Using VASP 6.6.1 and PBEsol, we search for the pressure at which CdPb4Te5 (C2/m) reaches a lattice parameter a of 14.3773 Å within 0.0300 Å. Calculations are available only at the following settings: 0, 1.5, 3, 4.5 and 6 GPa.

To start, we try 0 GPa, which gives 14.8857 Å. Recall that pressure usually shortens the lattice parameters. The value so far being too high, the next run takes 1.5 GPa, and the result is 14.7354 Å. From a linear estimate based on the last two results, the target lies near 5.1 GPa. At 4.5 GPa, the closest setting, the result is 14.4858 Å. A straight line through the last two runs reaches the target at about 5.8 GPa. The nearest available setting is 6 GPa, which gives 14.3714 Å. That value lies close enough to the target of 14.3773 Å, and the search stops after four runs.